## Finding the pressure at which MgIn2GeO6 (P-6m2) reaches a set volume per atom

Using PET-OMAD-S+D3(BJ) in UPET 0.3.1, runs at several settings of pressure are made until the volume per atom of MgIn2GeO6 (P-6m2) lies within 0.030 Å³ of 11.539 Å³. The setting must be one of 0, 2, 4, 6 and 8 GPa, as no other runs are possible.

Starting at 0 GPa, the result is 11.664 Å³. Known from physics: pressure lowers the volume per atom. With the current value too high, the search moves to 4 GPa and obtains 11.392 Å³. Next comes 2 GPa, the available setting nearest to 1.8 GPa, where a straight line through the last two runs reaches the target. It gives 11.524 Å³. Since this lies within the tolerance of the target value, no further runs are needed.

Listed below, in order of execution, are the runs described so far.

```
pressure (GPa)  volume per atom (Å³)
0                             11.664
4                             11.392
2                             11.524
```